Here the question is which of 9 point defects in crystals that contain selenium reaches a change in volume per atom of 0.442 %, within 0.100 %. The candidates are calculated with PBE+D3(BJ) in VASP, one at a time.

Each candidate's distance to the site's neighbours has been calculated before, and the values are summarised below.

| candidate | crystal structure | defect | mean distance to neighbours (Å) |
|---|---|---|---|
| Se | P3_121 | 11.1% Br | 2.9056 |
| W2Mo2SeS7 | Cm | Cl-doped, cell of 24 atoms | 2.5087 |
| TaMoSe2S2 | P-6m2 | Sb-doped, −3% biaxial strain in the (0001) plane, cell of 24 atoms | 2.7472 |
| W3MoSe4S4 | P3m1 | Bi-doped, cell of 36 atoms | 2.8871 |
| Sb4Te5Se | P2/m | P-doped, cell of 40 atoms | 2.8790 |
| NbWTe2Se2 | P-6m2 | Ta-doped, cell of 24 atoms | 2.7771 |
| NbWSeS3 | P3m1 | Ta-doped, cell of 24 atoms | 2.5104 |
| GeSn4Se5S5 | P3m1 | 25% Bi | 2.8409 |
| TiSn2Se6 | P-3m1 | 4.17% P | 2.4380 |

In earlier results for point defects in crystals that contain selenium, the distance to the site's neighbours and the change in volume per atom have mostly risen together, so that a larger distance to the site's neighbours usually means a larger change in volume per atom. We follow this pattern when choosing the next candidate.

The search starts with Ta-doped NbWTe2Se2, which gives 1.107 %.

This is above the target. A smaller distance to the site's neighbours should help. Sb-doped TaMoSe2S2 has a distance to the site's neighbours of 2.7472 Å, and its result is 0.462 %.

With this result the search ends: this crystal is the one that was looked for.